## Searching mercury-doped crystals for a wanted substitution energy

Goal: a substitution energy of 1.150 eV, within 0.100 eV, among 12 mercury-doped crystals. Method: MACE-MPA-0+D3(BJ) in MACE, applied to one candidate after another. Earlier calculations give the distance to the site's neighbours of each candidate. The table lists these values.

```
candidate,crystal structure,defect,mean distance to neighbours (Å)
Al4AsP3,Amm2,"Hg-doped, cell of 32 atoms",2.57
CdTe,P3_121,"Hg-doped, cell of 24 atoms",2.87
ZnSnTe2,R3m,"Hg-doped, cell of 28 atoms",2.79
CsKScAgCl6,F-43m,"Hg-doped, cell of 40 atoms",2.73
AlGa2In3P6,P3m1,"Hg-doped, cell of 36 atoms",2.57
AlIn5P6,Pm,"Hg-doped, cell of 24 atoms",2.54
K2NaGaAs2,C2/c,"Hg-doped, cell of 24 atoms",2.77
AlAgS2,I-42d,"Hg-doped, cell of 32 atoms",2.53
LiGaS2,R3m,"Hg-doped, cell of 28 atoms",2.56
GaInO3,R32,"Hg-doped, cell of 40 atoms",2.35
GaInTe2,P-6m2,"Hg-doped, cell of 32 atoms",2.85
NaLiNb2O6,R3,"Hg-doped, cell of 40 atoms",2.43
```

The trend holds within mercury-doped crystals. Earlier results link a larger distance to the site's neighbours to a lower substitution energy in most cases. So the distance to the site's neighbours guides the choice.

1. First candidate: Hg-doped GaInO3, with a substitution energy of 4.675 eV.
2. Above the target, so we move to a larger distance to the site's neighbours. Hg-doped K2NaGaAs2 (2.77 Å) yields 1.112 eV.

That crystal meets the target of 1.150 eV. The search ends after two runs.